### Finding the share of In replaced by Ga that gives InSb (zinc blende) a desired volume per atom

The question addressed here is at which share of In replaced by Ga the volume per atom of InSb (zinc blende) reaches 29.219 Å³, within 0.300 Å³, and it is answered by LDA calculations in VASP. Calculations are available only at 0, 25, 50, 75 and 100 %, so the answer can be given only in terms of these settings.

The first run, at 0 %, gives 33.729 Å³. The opening run used a setting at the limit of the range, and its value turned out to be too high. This left only one side of the range open, so the search moved on to 25 %, where the value was 32.195 Å³. A linear estimate from the two latest runs gives about 74 % for the target, and the nearest available setting, 75 %, produces 29.257 Å³. Since this agrees with the target of 29.219 Å³ within the tolerance, no further runs are needed.

The complete sequence of runs set out above is given in the table below, from the first calculation to the last.

| share replaced (%) | volume per atom (Å³) |
|---|---|
| 0 | 33.729 |
| 25 | 32.195 |
| 75 | 29.257 |